## Screening crystals of three elements by c-axis phonon-limited electron mobility at 300 K

Which of 14 crystals of three elements has a c-axis phonon-limited electron mobility at 300 K of 272.1 cm²/(V s), to within 30.0 cm²/(V s)? The c-axis phonon-limited electron mobility at 300 K is calculated for one candidate at a time, with PBEsol in Quantum ESPRESSO. For the mobility, the bands were fitted to HSE06 in VASP, and the electron–phonon couplings come from a GGA in Quantum ESPRESSO. The table below lists the effective electron mass of every candidate, taken from earlier calculations.

\begin{tabular}{lrr}
\hline
candidate & structure & electron mass (mₑ) \\
\hline
B3AsN2 & I-4m2 & 0.3 \\
Cd2TeS & P-4m2 & 0.1 \\
YAlN2 & P3m1 & 0.2 \\
InAlN2 & R3m & 0.1 \\
MgZnO2 & P-4m2 & 0.3 \\
AgPN2 & I-42d & 0.5 \\
Zn2SeS & P3m1 & 0.1 \\
BPSe4 & I-4 & 0.8 \\
CdZnS2 & P3m1 & 0.1 \\
Al2InN3 & P3m1 & 0.2 \\
Al2GaN3 & I4/mmm & 0.5 \\
LiScS2 & R-3m & 0.5 \\
ZnCdSe2 & P-4m2 & 0.1 \\
Al2GaN3 & P3m1 & 0.3 \\
\hline
\end{tabular}

In earlier results for crystals of three elements, crystals with a larger effective electron mass have usually had a lower c-axis phonon-limited electron mobility at 300 K. The search makes use of this trend.

The search begins with AgPN2, for which the result is 208.2 cm²/(V s). To bring the value up, we pick a crystal with a smaller effective electron mass: B3AsN2, at 0.3 mₑ. This gives 169.7 cm²/(V s). The rule of thumb fails here: B3AsN2 lies further from the target than before. The effective electron mass is not all that counts, and the search continues. To bring the value up, we pick a crystal with a smaller effective electron mass: YAlN2, at 0.2 mₑ. This gives 271.3 cm²/(V s). That matches the target of 272.1 cm²/(V s) within the tolerance, and the search is complete after three runs.